# Effective hole mass of PbSnS2 (single layer) versus biaxial strain in its plane: search for a target value

Runs with PBE in VASP 6.6.1 determine at which biaxial strain in its plane the effective hole mass of PbSnS2 (single layer) comes to 0.54 mₑ, within 0.01 mₑ. Runs can be made at -0.75, 0, +0.75 and +1.5 % and at no other settings.

The run at −0.75 % comes first and gives 0.33 mₑ. With the value of the first run too low at the extreme setting, the search can proceed in one direction only. It continues with 0 %, giving 0.37 mₑ.

The direction was right, the step too short. A run further on, at +0.75 %, gives 0.44 mₑ. A straight line through the two latest results meets the target near +1.82 %, so +1.5 % is run next. It gives 0.54 mₑ. The result meets the target of 0.54 mₑ within tolerance, so the search stops here, after four runs.